Which of 12 crystals of space group P3m1 has a band gap of 0.275 eV, to within 0.040 eV? To answer this, the band gap is calculated for one candidate at a time, with PBEsol+D3 in GPAW 26.7.0. Before these calculations, the structures were relaxed with PBE+D3(BJ). The table below gives the mean atomic mass of each candidate, which is known in advance.

```
candidate    mean atomic mass (u)
InBPN                        42.7
GaInSe2                      85.6
Sn2TeSeS2                    84.7
In8Se5S3                     88.1
Cu2AsBr                      70.5
Al8Se5S3                     44.2
Ga2Tl2TeSe3                 114.1
Ga8Se5S3                     65.6
Al4Se3S                      47.1
GaTlTeSe                    120.2
Ga2SeS                       62.6
Ga4Se3S                      68.5
```

For crystals of space group P3m1, previous results indicate that the band gap is mostly smaller where the mean atomic mass is higher. The search makes use of this when choosing the next crystal.

We start with Ga2SeS. Its band gap is 0.957 eV.

Since the value exceeds the target, the next candidate should have a higher mean atomic mass. This is In8Se5S3, at 88.1 u, which yields 0.270 eV.

This crystal is therefore the one we were looking for, and no further candidates need checking.